The target is a density of 3.69 g/cm³, within 0.20 g/cm³. The candidates are 10 crystals of space group Pm. One candidate at a time is calculated with SevenNet-l3i5 in SevenNet. The candidates and their known mean atomic masses are listed below.

| candidate | mean atomic mass (u) |
|---|---|
| Zr3TiS2O6 | 40.1 |
| Ag2PdSn | 110.2 |
| In2Ag2Au3Sn3 | 139.2 |
| NiPtSiGe | 88.6 |
| SiGeSnN4 | 39.4 |
| HfV3O8 | 38.3 |
| CoPdPt2Si4 | 83.5 |
| SiGe2Sn3N8 | 45.8 |
| BaSr3Zr4O12 | 47.9 |
| Ni2PdIrSi4 | 66.0 |

Earlier results for crystals of space group Pm show a trend. Those with a higher mean atomic mass mostly have a higher density. This guides the choice of candidate. The search starts with Zr3TiS2O6. The result is 4.51 g/cm³. The target is lower. Hence HfV3O8 is tried, whose mean atomic mass is lower at 38.3 u. Its value is 3.58 g/cm³. This is the crystal sought. The search stops after two runs.